### Looking through crystals that contain oxygen for a target value of effective hole mass

Using VASP 6.6.1 with r2SCAN+D3(BJ), candidates among 11 crystals that contain oxygen are calculated one by one until one has an effective hole mass of 0.903 mₑ, within 0.040 mₑ. Relaxation of the structures was done separately, with PBE+D3(BJ), before the runs listed here. Each candidate already has a calculated band gap. These are:

```
candidate    structure  band gap (eV)
ZnPb3O4           P4mm            1.8
ZnSn3O4           Pmm2            0.7
Ca3Ga2Cl2O5     I4/mmm            3.3
Mg3Ga2Cl2O5     I4/mmm            2.4
CuSn3O4           Fmm2            0.8
CdSn3O4           P4mm            0.4
Sr3Ga2Cl2O5     I4/mmm            2.4
MgSn3O4           P4mm            1.1
Mg3ZnO4           P4mm            0.5
ZnSn3O4           P4mm            1.2
PbO             Pmn2_1            2.1
```

Choice of candidate uses a trend from earlier results: among crystals that contain oxygen, those with a larger band gap mostly have a larger effective hole mass.

First candidate: MgSn3O4, with an effective hole mass of 0.973 mₑ.

Since the value is too high, a crystal with a smaller band gap is chosen next. This is CuSn3O4, with 0.8 eV, and it gives 1.178 mₑ.

For CuSn3O4 the value went the wrong way. The band gap alone does not decide the outcome. To bring the value down, CdSn3O4 is chosen (band gap 0.4 eV, smaller). Result: 0.918 mₑ.

This crystal fits the target, and the search ends after three runs.